**Locating the pressure at which Ti3VN4 (Pm-3m) reaches a target mean nearest-neighbour distance**

Search over pressure for Ti3VN4 (Pm-3m). Goal: mean nearest-neighbour distance 2.0873 Å ± 0.0010 Å. Each run uses MACE-MPA-0 in MACE. The available settings are limited to 0, 2.5, 5 and 10 GPa.

At 0 GPa the result is 2.0992 Å. The last result was too high. Given that pressure usually brings the atoms closer together, 2.5 GPa is chosen next. It yields 2.0928 Å. A straight line through the last two runs reaches the target at about 4.6 GPa. The nearest available setting, 5 GPa, gives 2.0867 Å. The target is 2.0873 Å, and this result is within tolerance. The search ends after three runs.